Which of 9 crystals of space group P-3m1 has a density of 10.43 g/cm³, within 0.30 g/cm³? Calculations with PBEsol in VASP 6.6.1, one candidate at a time, can find out. The table below lists the mean atomic mass of each candidate, known beforehand.

```
candidate  mean atomic mass (u)
KSi2Sb3                    76.8
Zr2AgAs3                   85.8
Au2SnO3                    93.4
LaB2N3                     33.8
Mg2BeN2                    17.1
Nb2N                       66.6
Na2AgBr3                   65.6
MgAl2Ge2                   44.7
W2N                       127.2
```

Guided by earlier results for crystals of space group P-3m1, the search relies on the finding that those with a higher mean atomic mass mostly show a higher density.

1. The first candidate is KSi2Sb3, and its density comes out as 4.84 g/cm³.
2. Below the target, then. Next in line is Au2SnO3, chosen for its higher mean atomic mass of 93.4 u, and it gives 10.32 g/cm³.

Done: Au2SnO3 gives 10.32 g/cm³, which meets the target after two runs.